LiAlGe (half-Heusler): share of Ge replaced by Si required for a given linear thermal expansion coefficient at 300 K

For LiAlGe (half-Heusler), which share of Ge replaced by Si gives a linear thermal expansion coefficient at 300 K of 11.9 ×10⁻⁶/K within 0.1 ×10⁻⁶/K? Calculations with PBEsol in VASP decide. Given: calculations can be carried out at 0, 25, 50, 75 and 100 % and at no intermediate or further setting.

First result, at 50 %, is 12.3 ×10⁻⁶/K. Since the value is too high and one run cannot show the direction, the next run is at 25 %. It gives 12.8 ×10⁻⁶/K. A straight line through the last two runs reaches the target at about 70 %. The nearest available setting is 75 %, which gives 11.9 ×10⁻⁶/K. That meets the target of 11.9 ×10⁻⁶/K within the tolerance, so no further run is needed.